Among 12 crystals of three elements, we look for one whose transverse speed of sound lies within 0.10 km/s of 2.67 km/s. The calculations use VASP 6.6.1 at the PBEsol level, one candidate at a time. The candidates and their mean nearest-neighbour distance, as found in earlier calculations, are as follows.

| candidate | structure | mean nearest-neighbour distance (Å) |
|---|---|---|
| GaAlN2 | R-3m | 2.055 |
| NaAlSe2 | I-42d | 2.516 |
| ScGaNi2 | Heusler | 2.582 |
| RbAg3Br4 | Pm-3m | 2.983 |
| CaCuO2 | P4/mmm | 2.054 |
| MgCdTe2 | P3m1 | 2.796 |
| HfRu2Sn | Heusler | 2.756 |
| Si3GeSn2 | Imm2 | 2.470 |
| HfTi2C3 | Immm | 2.174 |
| NaGaSe2 | R-3m | 2.700 |
| CsBaBr3 | Pnma | 3.254 |
| K4H3Cl | Pm-3m | 2.948 |

The choice of candidate is guided by earlier results for crystals of three elements: in these, the mean nearest-neighbour distance and transverse speed of sound mostly move in opposite directions, so a larger mean nearest-neighbour distance points to a lower transverse speed of sound.

First, CaCuO2 is calculated, giving 3.79 km/s. The result lies above the target. We therefore move to a larger mean nearest-neighbour distance and try Si3GeSn2 (2.470 Å), which gives 3.09 km/s. A straight line through the last two results puts the target at a mean nearest-neighbour distance of about 2.720 Å. Of the remaining candidates, NaGaSe2 comes closest (2.700 Å), and it gives 2.36 km/s. Drawing a straight line through the two most recent results points to a mean nearest-neighbour distance near 2.602 Å. We therefore try ScGaNi2 (2.582 Å) and obtain 2.73 km/s. With this result inside the tolerance, the crystal sought has been found.